The question is which of 12 crystals that contain antimony reaches a minimum direct gap of 1.19 eV, within 0.10 eV. We answer it by calculating one candidate after the other with MS2 in VASP.

We start from the mean atomic mass of the candidates, known in advance and given in the following table.

```
candidate           mean atomic mass (u)
GaAlSb2 (P-4m2)                       85
Al3SbAsP (Cm)                         51
Ga2SbP (P-4m2)                        73
In4SbP3 (P-43m)                       84
AlSb (wurtzite)                       74
Al2GaSb2As (P3m1)                     74
K2SrSb2O7 (I4/mmm)                    43
AlGa2Sb2As (Imm2)                     81
Li2TaSbO6 (P4/m)                      41
SrSb2O6 (P-31m)                       47
TaSbO5 (P2/m)                         55
AlGaSbP (Pmm2)                        62
```

To choose the next candidate, we use a trend seen in earlier results for crystals that contain antimony: where the mean atomic mass is higher, the minimum direct gap is mostly smaller.

The first candidate is Ga2SbP, and its minimum direct gap comes out as 0.41 eV. Too low, then, and so the next candidate should have a lower mean atomic mass. We take AlGaSbP (62 u) and find 0.61 eV. We fall short of the target, so the next candidate is Al3SbAsP, with a lower mean atomic mass of 51 u. Its result is 1.16 eV. At 1.16 eV, Al3SbAsP meets the target of 1.19 eV. This ends the search after three runs.